We want the biaxial strain in the (001) plane at which HfTiO4 (I-4m2) has a density of 6.060 g/cm³, give or take 0.007 g/cm³, and find it with PBE+U in Quantum ESPRESSO. The runs are restricted to -1, 0, +1 and +2 %. No other settings can be used.

We start at 0 %, which gives 6.110 g/cm³. The current value is too high. It is known that stretching a crystal usually lowers its density, so +1 % is the sensible next step. The run at +1 % gives 6.061 g/cm³. That is within the tolerance, and the search is complete.